## Reaching a target minimum direct gap in Zr2HfTiO8 (Pm) by adjusting the biaxial strain in the (100) plane

The question here is at which biaxial strain in the (100) plane the minimum direct gap of Zr2HfTiO8 (Pm) reaches 3.141 eV, within 0.005 eV. We answer it with PBEsol calculations in VASP 6.6.1. The available settings are limited to -2.25, -1.5, -0.75 and 0 %.

We start at -0.75 % and get 3.080 eV. Since the value is too low and one run shows no direction, we add a run at -1.5 %. It comes out at 3.113 eV. A linear estimate from the last two runs points to about -2.14 %. The nearest setting we can use is -2.25 %, and it gives 3.144 eV. The result falls within the tolerance, so the search is finished after three runs.

Here is a summary of all the runs above, kept in the order in which they were carried out.

```
strain (%)  minimum direct gap (eV)
-0.75                         3.080
-1.5                          3.113
-2.25                         3.144
```